## The pressure at which Rh (fcc) reaches a target density

At which pressure does the density of Rh (fcc) come to 12.695 g/cm³, within 0.020 g/cm³? I answered this with calculations using PBEsol in CP2K. Only 0, 4, 8 and 12 GPa can be used as settings.

I started at 0 GPa, which gives 12.541 g/cm³. I found the value to be too low. As pressure raises the density, the next setting to try was 4 GPa, and it gave 12.704 g/cm³. The value is within the tolerance, so the search was complete after two runs. An interpolation between the runs places exactly 12.695 g/cm³ at about 3.78 GPa.